Calculations in VASP with PBE are used here. They should find the pressure at which InNiAu2Sn (P3m1) reaches a lattice parameter c of 5.851 Å, within 0.006 Å. The choice of settings is fixed. Calculations can be done at 0, 1.5, 3 and 4.5 GPa, and at no other values.

First try: 0 GPa. This gives 5.891 Å. We know that pressure usually shortens the lattice parameters. The current value is too high. This points to 1.5 GPa as the next setting. The result is 5.847 Å. This is within the tolerance. The search ends. An interpolation between runs suggests exactly 5.851 Å at roughly 1.36 GPa.